A strain normal to the plane of 0.319 %, within 0.060 %, was sought for W2Mo2Se5S3 (Pm) by varying the biaxial strain in the (001) plane. All runs were performed with GFN1-xTB in tblite. Calculations can be performed only at the following settings: -2.4, -1.2, +1.2 and +2.4 %.

The search was begun at +1.2 %, where -0.320 % was obtained. The result up to this point was too low. This, together with the fact that a crystal that is stretched in a plane usually gets thinner across it, led to -2.4 % being calculated next, and 0.601 % was obtained.

A linear estimate from the last two runs places the target near -1.3 %. The run was made at -1.2 %, the closest setting available, and gave 0.299 %. As this falls within the tolerance, no further settings were examined.